Which of the crystals that contain niobium has the wanted Fermi velocity

I looked for a Fermi velocity of 4.0 ×10⁵ m/s, within 0.2 ×10⁵ m/s, among 9 crystals that contain niobium. Each candidate was calculated in turn, using MS-PBEl in VASP. Earlier calculations give the mean nearest-neighbour distance for each candidate:

```
candidate        mean nearest-neighbour distance (Å)
NbVN2 (P3m1)                                  1.9107
NbS (rock salt)                               2.5156
NbAlN2 (P3m1)                                 1.9482
NbS (I4_1md)                                  2.5084
NbAu2 (P6/mmm)                                2.6906
Nb2GaC (R-3m)                                 2.3444
NbS (P6_3/mmc)                                2.4033
NbS (NiAs type)                               2.5191
NbB2 (P6/mmm)                                 2.0067
```

Earlier results help here. For crystals that contain niobium, those with a larger mean nearest-neighbour distance mostly show a higher Fermi velocity. So the mean nearest-neighbour distance guides the search.

1. NbS (NiAs type) came first, with a result of 5.5 ×10⁵ m/s.
2. The value was too high, so the next candidate needed a smaller mean nearest-neighbour distance. NbS (P6_3/mmc) has 2.4033 Å. Its result was 3.7 ×10⁵ m/s.
3. That is too low, so I picked a crystal with a larger mean nearest-neighbour distance: NbS (I4_1md), at 2.5084 Å. It gave 4.8 ×10⁵ m/s.

The search came up empty after three runs. For a target of 4.0 ×10⁵ m/s, the results and the search rule say the mean nearest-neighbour distance should lie between 2.4033 Å and 2.5084 Å. No untried candidate does. NbS (P6_3/mmc) was the closest, at 3.7 ×10⁵ m/s.